The task is to find which of 12 crystals of space group Cm has a volume per atom of 23.72 Å³, within 0.60 Å³. The volume per atom is calculated with GFN1-xTB in tblite, one candidate at a time. The mean atomic mass is already known for all candidates. It is listed in the following table.

<table>
<tr><th>candidate</th><th>mean atomic mass (u)</th></tr>
<tr><td>WMo2S6</td><td>63</td></tr>
<tr><td>Ge11Sn</td><td>76</td></tr>
<tr><td>GaInAs2</td><td>84</td></tr>
<tr><td>B5SbP6</td><td>30</td></tr>
<tr><td>Si7Sn2C</td><td>45</td></tr>
<tr><td>Si5SnC4</td><td>31</td></tr>
<tr><td>ScIn5N6</td><td>59</td></tr>
<tr><td>AlB6As3N4</td><td>27</td></tr>
<tr><td>Si5GeSnC</td><td>43</td></tr>
<tr><td>Si7SnC8</td><td>26</td></tr>
<tr><td>SiGe3Sn4</td><td>90</td></tr>
<tr><td>HfTi5C3N3</td><td>41</td></tr>
</table>

Earlier results for crystals of space group Cm show that those with a higher mean atomic mass mostly have a larger volume per atom. This guides the choice of the next candidate.

The first candidate is HfTi5C3N3, whose volume per atom comes out as 9.81 Å³.

To bring the value up, we move to a higher mean atomic mass and take SiGe3Sn4, at 90 u. The calculation gives 28.02 Å³.

A linear estimate from the last two results places the target near a mean atomic mass of 78 u. The closest candidate left is Ge11Sn, with 76 u. It yields 24.93 Å³.

Since the value is too high, the next candidate is WMo2S6, with a lower mean atomic mass of 63 u. Its result is 17.33 Å³.

At this point the search ends without a match. The results so far, together with the rule that guided the search, indicate that the crystal we want should have a mean atomic mass between 63 u and 76 u. None of the untried candidates falls in that range. The closest result came from Ge11Sn, at 24.93 Å³.